## Matching a wanted density within crystals of space group Pmma

The task is to find, among 10 crystals of space group Pmma, a crystal whose density is 5.201 g/cm³ within 0.600 g/cm³. Calculations with AM05 in VASP 6.6.1 treat one candidate after another.

Below, the mean atomic mass is listed for each candidate. These values are already known.

```
candidate,mean atomic mass (u)
AgHgSI,116.9
TiPd,77.1
RhW,143.4
MgAl,25.6
RhIrW2,165.7
GeSn,95.7
AgHgSCl,94.0
HfSnO4,60.2
Si5Ge,35.5
SiGe,50.4
```

Previous work on crystals of space group Pmma shows that their mean atomic masses and densities mostly increase together, which guides the selection.

The calculation for Si5Ge, the first candidate, gives 2.880 g/cm³. The result is below the target. We turn to SiGe, whose mean atomic mass is higher at 50.4 u, and obtain 3.887 g/cm³. Based on a straight line through the last two values, the target lies at a mean atomic mass of approximately 69.8 u. The closest candidate not yet calculated is TiPd, at 77.1 u, and its result is 8.510 g/cm³. The last two results, joined by a straight line, reach the target at a mean atomic mass of about 58.0 u. Next comes HfSnO4, the closest left at 60.2 u, which gives 4.927 g/cm³. That settles the search: this crystal is the one wanted.